For ZrHfC2 (R-3m), the aim is an in-plane stress of 8.7 GPa, within 0.9 GPa. The biaxial strain in the (0001) plane is varied, and each setting is calculated with PET-MAD-S 1.6 in UPET. Calculations are available only at -2, -1, +1 and +2 %.

The initial run is made at −2 % and gives −9.7 GPa. Because more stretching needs more tensile stress, the search can respond to a value that is too low in a definite way. It continues with −1 %. That run gives −4.7 GPa. Fitting a straight line through the last two runs suggests about +1.7 %. At +2 %, the nearest available setting, the value is 8.8 GPa. With this value the target is reached within the tolerance. The search is complete.